This section searches 11 crystals that contain oxygen for an elastic constant C11 of 216 GPa, with a tolerance of 7 GPa. Each candidate is calculated in turn with vdW-DF using SIESTA 5.4.2.

Earlier calculations give the mean nearest-neighbour distance of each candidate, listed in the following table.

| candidate | mean nearest-neighbour distance (Å) |
|---|---|
| ZnO (zinc blende) | 2.03 |
| Li2TaNbO6 (R-3) | 2.02 |
| PbZrO3 (cubic perovskite) | 2.29 |
| PbTiO3 (cubic perovskite) | 2.17 |
| TaHgO3 (cubic perovskite) | 2.20 |
| TaZnO3 (cubic perovskite) | 2.17 |
| MgTaO3 (cubic perovskite) | 2.18 |
| LiTaO3 (R3c) | 1.96 |
| NaReO4 (I4_1/amd) | 1.86 |
| HfPbO3 (cubic perovskite) | 2.27 |
| SnPbO3 (cubic perovskite) | 2.28 |

For crystals that contain oxygen, earlier results indicate that the mean nearest-neighbour distance and the elastic constant C11 mostly rise together: a larger mean nearest-neighbour distance tends to accompany a higher elastic constant C11. The choice of candidates follows this.

1. For SnPbO3, the first candidate, the calculation gives 243 GPa.
2. Because the result is too high, HfPbO3 is calculated next. Its mean nearest-neighbour distance of 2.27 Å is smaller, and it yields 286 GPa.
3. The value for HfPbO3 departs from the expected trend and moves away from the target. This shows that the mean nearest-neighbour distance is not the sole influence. The search continues. Because the result is too high, PbTiO3 is calculated next. Its mean nearest-neighbour distance of 2.17 Å is smaller, and it yields 264 GPa.
4. The last two results, joined by a straight line, point to a mean nearest-neighbour distance of about 1.95 Å. LiTaO3, with 1.96 Å, is the closest remaining candidate and gives 215 GPa.

This crystal fulfils the condition, which concludes the search.